### NbVW2 (P2/m): adjusting strain along [010] under uniaxial stress to reach a given volume per atom

The aim is to find the strain along [010] under uniaxial stress at which NbVW2 (P2/m) has a volume per atom of 15.896 Å³ to within 0.009 Å³, using SevenNet-l3i5 in SevenNet. The settings open to us are limited to -2.4, -1.2, 0, +1.2 and +2.4 %.

The run at 0 % comes out at 15.936 Å³.

Because stretching a crystal usually gives it more volume, a result that is too high calls for a move towards −2.4 %. That run gives 15.863 Å³.

The last two points, joined by a straight line, meet the target at about −1.3 %. We used −1.2 %, the nearest setting, which gives 15.896 Å³.

That is within the tolerance of the target, so the search stops here.